I searched 9 crystals of space group I4mm that contain bromine for one with a lattice parameter a of 8.361 Å, allowing 0.100 Å either way. The lattice parameter a of each candidate came from a separate r2SCAN calculation in the unnamed plane-wave code. For each candidate, the mean atomic mass is already known, as listed below.

<table>
<tr><th>candidate</th><th>mean atomic mass (u)</th></tr>
<tr><td>Y2Bi3SbBr2O8</td><td>75.89</td></tr>
<tr><td>Ba4I2BrClF4</td><td>82.87</td></tr>
<tr><td>Cs2PbI5Br</td><td>131.94</td></tr>
<tr><td>Cs2SnI5Br</td><td>122.10</td></tr>
<tr><td>K2SiI5Br</td><td>91.19</td></tr>
<tr><td>Rb2SiI5Br</td><td>101.49</td></tr>
<tr><td>Cs2SiI5Br</td><td>112.03</td></tr>
<tr><td>Cs2TiI5Br</td><td>114.23</td></tr>
<tr><td>Y2BiSb3Br2O8</td><td>64.99</td></tr>
</table>

Among crystals of space group I4mm that contain bromine, a higher mean atomic mass has mostly gone with a larger lattice parameter a in earlier results. I used that to guide the choice.

1. The first candidate is Cs2SiI5Br, and its lattice parameter a comes out at 8.141 Å.
2. The result is below the target. I therefore moved to a crystal with a higher mean atomic mass, namely Cs2TiI5Br (114.23 u), which gives 8.196 Å.
3. Since the value falls short, the next candidate is Cs2SnI5Br, whose mean atomic mass of 122.10 u is higher. The result is 8.315 Å.

This is close enough to the target of 8.361 Å, so the search ends here, after three runs.